Locating a wanted density among crystals of space group P-43m

This section seeks, among 10 crystals of space group P-43m, a crystal whose density equals 2.4 g/cm³ to within 0.1 g/cm³, with each candidate calculated in turn using vdW-DF-C09 as implemented in SIESTA. The table below lists the candidates together with their mean atomic mass, which is already known.

| candidate | mean atomic mass (u) |
|---|---|
| Ga3InAs4 | 78 |
| Ga3AlAs4 | 67 |
| Sn5C3 | 79 |
| AlIn3As4 | 84 |
| Al3InAs4 | 62 |
| Sr4Cl7F | 51 |
| Al3BP4 | 27 |
| NaAg3I4 | 107 |
| Ge5C3 | 50 |
| AlB3P4 | 23 |

For crystals of space group P-43m, earlier results indicate that a higher mean atomic mass mostly comes with a higher density. This relation is used to direct the search. The search begins with AlIn3As4, whose density comes out as 5.1 g/cm³. With the value too high, the next choice is Al3BP4, which has a lower mean atomic mass of 27 u and gives 2.4 g/cm³. This crystal is therefore the one that was sought, and the search ends here.